Target: a strain normal to the plane of 1.1 % for SiC (zinc blende), within 0.1 %. Variable: biaxial strain in the (110) plane. Method: PBEsol in VASP 6.6.1. Runs are possible only at the following settings: -3, -1.5, +1.5 and +3 %.

At -1.5 %, the first calculation yields 0.5 %. With the result too low, the search turns to the side indicated by physics: a crystal that is stretched in a plane usually gets thinner across it. Accordingly, -3 % is run next and returns 1.1 %. The result matches 1.1 % within the tolerance. The search ends here.